Picking one of the crystals that contain silver by its band gap

This search covers 11 crystals that contain silver. The target is a band gap of 1.34 eV, within 0.10 eV. We run PBE+D3 in CP2K for one candidate at a time. Before these calculations, the structures were relaxed with a different method, PBE.

We already know the mean atomic mass of all candidates. The table gives it.

```
candidate,mean atomic mass (u)
ZnAgP2HO7 (P-1),29.0
CuAgAs2S2 (Pmn2_1),64.2
AlAg (P2/m),67.4
KAg3Se2 (C2/m),86.8
Cs2GaAgF6 (Fm-3m),55.7
Na2Ag2BrCl3 (Pmm2),56.0
Ag4I3Cl (Pm-3m),106.0
AgPS3 (C2/m),47.0
Ag2O3 (Fdd2),52.7
Ag3Sn (Pmmn),110.6
RbAg3O2 (P-3m1),73.5
```

We use a trend from earlier results. In crystals that contain silver, a higher mean atomic mass usually comes with a smaller band gap.

The search begins with Ag3Sn, which gives 0.00 eV. The value is below the target. So the next crystal should have a lower mean atomic mass. RbAg3O2 has 73.5 u, and it gives 1.27 eV. So this crystal is the one we wanted. We stop.